## Searching crystals that contain silver for a set band gap

The task was to find, among 13 crystals that contain silver, one whose band gap was 3.98 eV within 0.08 eV. Candidates were calculated one at a time with r2SCAN0 in VASP. All structures had first been relaxed with PBEsol.

The known mean atomic mass of all candidates is given below.

```
candidate              mean atomic mass (u)
AgHgTeI (Pmma)                       140.74
Al2AgAuS4 (P222_1)                    60.88
Ag3AuHg4Te4I4 (Pm)                   146.31
GaAgO2 (P6_3/mmc)                     52.40
InAgO2 (P6_3/mmc)                     63.67
AlAgO2 (P6_3/mmc)                     41.71
Ga2AgAuS4 (P222_1)                    71.57
AgAu3Hg4Te4I4 (Pm)                   157.45
LiTa2AgO6 (R3)                        57.27
ScAgO2 (I4_1/amd)                     46.21
AgAuHg2Te2I2 (Pmc2_1)                151.88
AgAsO3 (R3m)                          46.16
Cr2CuAgO4 (C2/m)                      42.43
```

For crystals that contain silver, a higher mean atomic mass had mostly come with a smaller band gap in earlier results, so the search followed that trend.

1. The first candidate was ScAgO2, with a band gap of 2.59 eV.
2. Too low: the next choice was AlAgO2, whose mean atomic mass was lower at 41.71 u. The result was 4.01 eV.

With this result the crystal was identified, and the search was complete.